Goal: a volume per atom of 7.2 Å³ (tolerance 0.1 Å³) for CoB (Pnma), by adjusting the pressure. Method: r2SCAN in GPAW 26.7.0. Only the settings 0, 5, 10 and 20 GPa are open to me for calculations.

I began with a run at 0 GPa, which gave 7.6 Å³. At this point the result is too high. I know that pressure lowers the volume per atom, so the next setting to try is 5 GPa. It gave 7.5 Å³. A straight line through the last two runs reaches the target at about 20.0 GPa. The nearest available setting is 20 GPa, which gave 7.2 Å³. The result lies within the tolerance of the target, so no further runs are needed.